We seek the pressure for which the calculated lattice parameter a of SiGePb2C4 (P3m1) equals 3.3743 Å within 0.0060 Å. All runs use PBE in VASP. Calculations are available only at the following settings: 0, 5, 10 and 15 GPa.

At 0 GPa, the starting point, the result is 3.4555 Å. So far the value is too high. It is known that pressure usually shortens the lattice parameters. The search therefore moves to 10 GPa, with the result 3.3726 Å. Since this value is within the tolerance, no further run is needed. In total, the search took two runs. If the runs are interpolated, the setting that gives exactly 3.3743 Å is about 9.79 GPa.